The task is to find, among 16 crystals of four elements, one whose band gap equals 0.392 eV within 0.090 eV. Each candidate is calculated in turn with GPAW 26.7.0 at the PBEsol+D3(BJ) level. The calculations were performed on structures previously relaxed at the PBEsol level. The following table gives the mean atomic mass, already known, for every candidate.

\begin{tabular}{lrr}
\hline
candidate & structure & mean atomic mass (u) \\
\hline
NaLiH4N2 & Fdd2 & 7.75 \\
Zn2AlGa3O8 & R-3m & 35.35 \\
Cs2SnI3Br3 & Fmm2 & 111.66 \\
InCuAu2Sn2 & Immm & 134.95 \\
SiGeSnSe6 & P2 & 77.03 \\
NaLiCu2Se2 & Immm & 52.49 \\
Al2GaSb2As & I-4m2 & 73.69 \\
Ga2InSb2P & I-4m2 & 88.13 \\
SiGeSn2O8 & Cmm2 & 38.84 \\
Bi2I2NCl & P-4m2 & 120.20 \\
AlGa2InSe6 & R3 & 75.51 \\
BaSrBi3Sb3 & P-4m2 & 152.15 \\
NaLaMg4As4 & P2/m & 55.88 \\
Ga2InBi2P & I-4m2 & 117.20 \\
Al2GaInS6 & R3 & 43.09 \\
Zn3Hg3Te4Se2 & Cm & 122.19 \\
\hline
\end{tabular}

For crystals of four elements, a smaller band gap has mostly been found together with a higher mean atomic mass in earlier results, and candidates are chosen on this basis.

The first candidate is Zn2AlGa3O8, and its band gap comes out as 2.819 eV. As the value lies above the target, BaSrBi3Sb3 is selected, having a higher mean atomic mass of 152.15 u. It gives 0.000 eV. A straight line through the last two results puts the target at a mean atomic mass of about 135.91 u. Of the candidates left, InCuAu2Sn2 comes nearest, at 134.95 u. It gives 0.000 eV. The value falls short of the target. Next, Ga2InBi2P is chosen for its lower mean atomic mass (117.20 u), and 0.000 eV is obtained. Since the result is too low, a lower mean atomic mass is required. The candidate Ga2InSb2P (88.13 u) gives 0.000 eV. As the value lies below the target, Al2GaSb2As is selected, having a lower mean atomic mass of 73.69 u. It gives 0.395 eV. The search is ended here, since this crystal is the one sought. It was found after six runs.